# Target band gap for Y2ScAlO6 (R-3): search over strain along [0001] under uniaxial stress

The search looks for the strain along [0001] under uniaxial stress that brings the band gap of Y2ScAlO6 (R-3) to 6.77 eV within 0.02 eV, using PBE0 calculations in Quantum ESPRESSO. Geometries were relaxed with PBEsol in a preceding step. Each run must use one of the following settings: -1.6, -0.8, 0, +0.8 and +1.6 %.

The first run, at 0 %, gives 6.94 eV. To find the direction from a result that is too high, a second run is made at −1.6 %, giving 6.78 eV. This meets the target 6.77 eV within the tolerance. The search ends here, after two runs.